**Matching a required band gap within crystals that contain indium**

Out of 9 crystals that contain indium, I want one whose band gap comes to 1.408 eV within 0.070 eV. The calculations use PBE in FLEUR MaX-R8.1, and I do them for one candidate at a time. I did not relax the structures in this step. They had been relaxed with PBEsol beforehand.

Known values of the mean atomic mass for all candidates:

```
candidate  structure  mean atomic mass (u)
GaInP2           R3m                    62
In2NiAu         P2/m                   121
YGa2InO6       P-3m1                    44
Li2LaIn      Heusler                    67
SrIn2       P6_3/mmc                   106
Nb3In          Pm-3n                    98
Y2In3N5       I4/mmm                    59
InAu3Bi         P2/m                   183
ScGaInN3        P3m1                    45
```

Earlier results for crystals that contain indium show that those with a higher mean atomic mass mostly have a smaller band gap. This relation guides the choice among the candidates.

I began with In2NiAu. Its band gap comes out as 0.000 eV. The value lies below the target, which points to a lower mean atomic mass. The next candidate is ScGaInN3, with 45 u, and it yields 1.631 eV. The straight line through the last two results meets the target near a mean atomic mass of 55 u, so I ran Y2In3N5, whose mean atomic mass of 59 u is the closest left. It gives 0.541 eV. I stopped the search at this point. According to the results so far and the rule that guided the selection, a suitable crystal would need a mean atomic mass between 45 u and 59 u. No remaining candidate on my list meets that condition. The nearest I reached was 1.631 eV, for ScGaInN3, over three runs in total.